The search described here concerns the biaxial strain in its plane at which the mean nearest-neighbour distance of InSbTe2Se (single layer) attains 2.947 Å, allowing a deviation of 0.001 Å. It relies on calculations with PBE, run in VASP. Results can be obtained at -1, -0.5, 0, +0.5 and +1 %, and at no other settings.

The starting point is +1 %, which gives 2.964 Å. The result so far is too high. The relation that stretching a crystal usually moves its atoms apart determines the side on which the search continues, and the calculation at 0 % yields 2.956 Å. A linear estimate based on the last two results places the target near -1.12 %. The run is therefore made at -1 %, the closest available setting, and yields 2.947 Å. The target is thereby reached within the tolerance, and the search closes after three runs.

The table that follows lists each run in the order in which it was made.

```
strain (%)  mean nearest-neighbour distance (Å)
1                                         2.964
0                                         2.956
-1                                        2.947
```